Using PET-MAD-S 1.6 in UPET 0.3.1, we calculate the mean nearest-neighbour distance of 9 crystals of space group Fd-3m one at a time until we find one at 1.952 Å, within 0.040 Å. The mean atomic mass is already known for each candidate and is listed in the table below.

| candidate | mean atomic mass (u) |
|---|---|
| La2Hf2O7 | 68 |
| V2Pb2O7 | 57 |
| TaW | 182 |
| Si3N4 | 20 |
| MgHgTe2 | 120 |
| CsW2S6 | 77 |
| HfS2 | 81 |
| SiSe2 | 62 |
| Sn3N4 | 59 |

For crystals of space group Fd-3m, previous results suggest that the mean atomic mass and the mean nearest-neighbour distance tend to rise together: a higher mean atomic mass mostly means a larger mean nearest-neighbour distance. The search makes use of this.

For the first candidate, HfS2, the result is 2.549 Å. Since the value is too high, we picked Si3N4, which has a lower mean atomic mass of 20 u. The result is 1.802 Å. The target lies higher, so we went to a crystal with a higher mean atomic mass: V2Pb2O7, at 57 u, which gives 1.994 Å. The search has ended without a match. Taken together, the results so far and the rule that guided the search place the wanted crystal at mean atomic mass between 20 u and 57 u, but none of the untried candidates falls in that range. The nearest result came from V2Pb2O7, at 1.994 Å.